At which biaxial strain in the (001) plane does the minimum direct gap of SnPbO3 (I4/mcm) reach 2.00 eV, within 0.03 eV? This is answered by calculations with PBEsol in VASP 6.6.1. Calculations are available only at the following settings: -1.5, -0.75, 0, +0.75 and +1.5 %.

Run 1 is made at 0 %. It gives 2.12 eV. A second run at -0.75 % is needed, as the value is too high and one point alone cannot show which way to go. It yields 2.25 eV. Assuming a straight-line dependence through the last two runs, the target would be met at about +0.69 %. At +0.75 %, the nearest available setting, the result is 2.00 eV. That is within the tolerance, and no further run is needed.